### Finding the pressure at which PtSiSnC (P3m1) attains a chosen mean nearest-neighbour distance

The aim here is to find at which pressure the mean nearest-neighbour distance of PtSiSnC (P3m1) comes to 2.1290 Å, within 0.0030 Å. I answer this with PET-OMat-S calculations in UPET. Calculations can be carried out only at the following settings: 0, 3, 6, 9 and 12 GPa.

I began at 0 GPa and obtained 2.1592 Å. It is known that pressure usually brings the atoms closer together. As my value so far was too high, I moved to 3 GPa, where the calculation gave 2.1439 Å. A linear estimate from the last two runs places the target near 5.9 GPa. I therefore ran at 6 GPa, the closest setting available, and obtained 2.1276 Å. The result agrees with the target within the tolerance, and the search was complete after three runs.